The pressure is varied until the mean nearest-neighbour distance of Ba2ZrTiO6 (Pmm2) lies within 0.001 Å of 2.144 Å. The mean nearest-neighbour distance is obtained with PBE in SIESTA 5.4.2. Only the settings 0, 2, 4 and 6 GPa are available for calculation.

Run 1 is at 6 GPa and gives 2.139 Å.

The search has so far given a value that is too low. We used the fact that pressure usually brings the atoms closer together to choose the next setting. That setting is 2 GPa. The result is 2.149 Å.

A straight line through the last two runs reaches the target at about 4.0 GPa. The nearest available setting is 4 GPa, which gives 2.144 Å.

The target is met within the tolerance. The search ends with this run.